# Tuning the maximum atomic spin moment of ZnCdFeNi (Pmm2) by biaxial strain in the (001) plane

This search looks for the biaxial strain in the (001) plane that gives ZnCdFeNi (Pmm2) a maximum atomic spin moment of 2.637 μB, with a tolerance of 0.006 μB. All runs use PBE in VASP. Runs are available only at -2.4, -1.2, 0, +1.2 and +2.4 %.

The first run, at +2.4 %, gives 2.738 μB. With the extreme setting, the first result was too high. The search therefore continued on the one remaining side with +1.2 %, which gave 2.696 μB. A straight line through the last two runs reaches the target at about -0.5 %. The nearest available setting, 0 %, gives 2.665 μB. A linear estimate points to roughly -1.1 %, so the next run is at the nearest setting, -1.2 %. It gives 2.641 μB. The target of 2.637 μB is met within the tolerance, and the search is complete.